We search 9 crystals that contain gallium for a volume per atom of 16.41 Å³, within 0.50 Å³, calculating one candidate at a time with r2SCAN+D3(BJ) in VASP.

Below, the mean atomic mass is listed for each candidate. These values are already known.

```
candidate      structure  mean atomic mass (u)
Al2GaTl3TeSe5         Cm                 104.9
Ga8P3N5             P3m1                  45.0
Ga2Tl2TeSe3         P3m1                 114.1
Ga3As2P             Imm2                  65.0
Ga4SeS3               Cm                  56.8
Ga8Se5S3              Cm                  65.6
Ga2TeSe           P6_3mc                  86.5
GaN             P4_2/mnm                  41.9
GaSb3Te2Se2S2         Cm                  91.2
```

Among crystals that contain gallium, a higher mean atomic mass has mostly gone with a larger volume per atom in earlier results, and the search uses this.

First comes GaN, whose volume per atom is 11.86 Å³. This is too low, so a crystal with a higher mean atomic mass is next: Ga3As2P, with 65.0 u. It gives 21.57 Å³. A straight line through the last two results puts the target at a mean atomic mass of about 52.7 u. Of the remaining candidates, Ga4SeS3 comes nearest, with 56.8 u, and it gives 22.28 Å³. The calculation for Ga4SeS3 moved away from the target. The mean atomic mass is therefore not the only guide, but the search goes on. Since the value exceeds the target, Ga8P3N5 follows, with a lower mean atomic mass of 45.0 u. It yields 16.56 Å³. That settles the search: this crystal is the one wanted.